A search of crystals that contain selenium for a given density

Out of 10 crystals that contain selenium, I looked for one with a density of 7.31 g/cm³, within 0.10 g/cm³. Each candidate was calculated in turn using MACE-MPA-0+D3(BJ) in MACE 0.3.16.

The mean atomic mass of each candidate is already known and is listed in the table below.

<table>
<tr><th>candidate</th><th>structure</th><th>mean atomic mass (u)</th></tr>
<tr><td>Zn4Se3O</td><td>R3m</td><td>64.30</td></tr>
<tr><td>Sc2GaInSe6</td><td>P-6m2</td><td>74.83</td></tr>
<tr><td>Al2GaInSe6</td><td>R3</td><td>71.23</td></tr>
<tr><td>In3Sb3Te8Se</td><td>Cm</td><td>120.63</td></tr>
<tr><td>HfPtSe4</td><td>P2/m</td><td>114.91</td></tr>
<tr><td>Hf4Se7S</td><td>Cm</td><td>108.23</td></tr>
<tr><td>WMoTe2Se2</td><td>P3m1</td><td>115.49</td></tr>
<tr><td>ZrHfSe4</td><td>Pc</td><td>97.60</td></tr>
<tr><td>WMo3Se3S5</td><td>Cm</td><td>72.41</td></tr>
<tr><td>NbSeSBr2</td><td>C2/m</td><td>72.75</td></tr>
</table>

Previous results indicate that, for crystals that contain selenium, those with a higher mean atomic mass tend to have a higher density as well. I used this to select the candidates.

For the first candidate, HfPtSe4, the density is 8.40 g/cm³.

The value is above the target, so the next candidate has a lower mean atomic mass. This is ZrHfSe4 (97.60 u), which gives 7.33 g/cm³.

This is close enough to 7.31 g/cm³ to meet the tolerance, so this crystal is the one that was wanted.